The search here runs through 13 crystals that contain silicon, looking for a maximum zone-centre phonon frequency without LO shift of 368.4 cm⁻¹ within 30.0 cm⁻¹. Each candidate is calculated in turn with PET-OMat-S+D3(BJ), using UPET. The table below lists the mean nearest-neighbour distance of each candidate, taken from earlier calculations.

\begin{tabular}{lr}
\hline
candidate & mean nearest-neighbour distance (Å) \\
\hline
SiS2 (CdI2 type) & 2.300 \\
Ru4SiGe3 (R3) & 2.426 \\
SiC (wurtzite) & 1.879 \\
Y2Si2O7 (C2/m) & 1.748 \\
Lu2Si2O7 (C2/m) & 1.738 \\
SiGeN2 (P3m1) & 1.825 \\
AuSi2P3 (Imm2) & 2.259 \\
ZrSiS (P4/nmm) & 2.588 \\
Hf3Si3As8 (C2) & 2.466 \\
SiSe2 (I-42d) & 2.298 \\
Si7SnC8 (P3m1) & 1.893 \\
TiSiC2 (P6\_3mc) & 1.915 \\
TiPtSi (half-Heusler) & 2.525 \\
\hline
\end{tabular}

Earlier results for crystals that contain silicon show that those with a larger mean nearest-neighbour distance mostly have a lower maximum zone-centre phonon frequency without LO shift, which helps guide the choice.

First up is Ru4SiGe3, with a result of 408.6 cm⁻¹.

Above the target, then. Next in line is Hf3Si3As8, chosen for its larger mean nearest-neighbour distance of 2.466 Å, and it gives 354.1 cm⁻¹.

Finally, Hf3Si3As8 hits the mark with 354.1 cm⁻¹, and no further runs are needed.